The question is which biaxial strain in the (0001) plane gives NaLiTe2 (P6_3/mmc) a volume per atom of 27.74 Å³, within 0.07 Å³. Runs at several settings with PBEsol in VASP 6.6.1 answer it. For reference, the available settings are -1.5, -0.75, 0, +0.75 and +1.5 %, and no others.

Starting at 0 %, the calculation gives 27.41 Å³. So far the result is too low, and stretching a crystal usually gives it more volume. The search therefore continues with +0.75 %, and the value becomes 27.77 Å³. The result meets the target within the tolerance, which ends the search after two runs. An interpolation between the runs places an exact value of 27.74 Å³ at roughly +0.687 %.